Finding the share of Sb replaced by As that gives AlGa5Sb6 (C222) a wanted Young's modulus

At which share of Sb replaced by As does the Young's modulus of AlGa5Sb6 (C222) reach 66.8 GPa, within 1.0 GPa? This is answered with MACE-MPA-0+D3(BJ) calculations in MACE 0.3.16. Possible runs are restricted to the settings 0, 33.3, 66.7, 83.3 and 100 %.

The first run, at 33.3 %, gives 72.1 GPa. This is too high, and one run does not show which way to go, so a second run is made at 83.3 %. It gives 84.5 GPa. A straight line through the last two runs reaches the target at about 12 %. The nearest available setting is 0 %, which gives 67.0 GPa. With this, the target 66.8 GPa is met within the tolerance. The search is complete.